Using VASP 6.6.1 with PBEsol, the search determines the biaxial strain in the (001) plane at which the volume per atom of HfTiV2O8 (Pm) equals 16.48 Å³, within a tolerance of 0.02 Å³. Calculations are limited to a fixed set of settings, namely -3, -2, -1 and 0 %.

The first run, at 0 %, gives 16.61 Å³. The value obtained so far is too high. Because stretching a crystal usually gives it more volume, the search moves to −2 %, which gives 16.36 Å³.

From the last two points, a linear estimate places the target at roughly −1.0 %. The run at −1 %, the closest setting on offer, returns 16.49 Å³. Since the result falls inside the tolerance, the search is complete after three runs.